Among 10 crystals of four elements, I searched for one with a band gap within 0.090 eV of 2.193 eV, calculating the candidates one at a time with WC in GPAW. The crystal structures come from an earlier relaxation with PBEsol. The known mean atomic mass of the candidates is as follows.

| candidate | structure | mean atomic mass (u) |
|---|---|---|
| AlGa2InO6 | Cm | 38 |
| GeBiSbSe4 | I-4m2 | 103 |
| Ba2TiSnO6 | Amm2 | 54 |
| NaCdHBr2 | Pmmm | 59 |
| Ca2TiPbO6 | I4/m | 43 |
| GaInBiSb | R3m | 129 |
| GaInAsP | Pm | 73 |
| ZrTiPd2Si4 | Pm | 58 |
| In4As2PN | P-42m | 82 |
| CaSnPbCl6 | P312 | 64 |

I relied on a trend seen in earlier results for crystals of four elements: where the mean atomic mass is higher, the band gap mostly falls.

1. For the first candidate, GaInBiSb, the band gap is 0.000 eV.
2. The result lies below the target, so the next candidate was GaInAsP, with a lower mean atomic mass of 73 u. Its result is 0.339 eV.
3. Too low, so I looked for a lower mean atomic mass and took AlGa2InO6 (38 u). The result is 2.208 eV.

This is the crystal sought, with a value that matches 2.193 eV within the tolerance.